This search covers 9 films that contain iridium. The target is a density of states near the Fermi level of 0.43 states/eV per atom, within 0.03 states/eV per atom, calculated with PBEsol in Quantum ESPRESSO for one candidate at a time.

Earlier calculations give the mean nearest-neighbour distance of each candidate, listed below.

| candidate | crystal structure | film | mean nearest-neighbour distance (Å) |
|---|---|---|---|
| IrGe(010) | Pnma | 7.1 Å | 2.4137 |
| Rh3Ir2(111) | – | 11 Å, Ir at the surface | 2.6569 |
| NiIrSi2(100) | Pmn2_1 | 5.2 Å | 2.2901 |
| TiIrSi2(010) | – | 9 Å, Si at the surface | 2.3850 |
| Ir3Ru2(111) | – | 11 Å, Ru at the surface | 2.6337 |
| Zr2Ir(101) | I4/mcm | 8.5 Å | 2.6466 |
| IrRu3(100) | Imm2 | 8.1 Å | 2.5711 |
| Pd2Ir3(111) | – | 11 Å, Pd at the surface | 2.6827 |
| PtIrSi2(010) | P2_1/m | 7.1 Å | 2.3425 |

The choice is guided by earlier results for films that contain iridium: in these, a larger mean nearest-neighbour distance mostly accompanies a higher density of states near the Fermi level. The first candidate is Ir3Ru2(111), whose density of states near the Fermi level comes out as 1.15 states/eV per atom. This is too high, so a crystal with a smaller mean nearest-neighbour distance is taken next: TiIrSi2(010), whose mean nearest-neighbour distance is 2.3850 Å. It gives 0.70 states/eV per atom. The result exceeds the target, so the search turns to a smaller mean nearest-neighbour distance. With NiIrSi2(100), whose mean nearest-neighbour distance is 2.2901 Å, the value is 0.44 states/eV per atom. This crystal is the one sought, and the search ends here.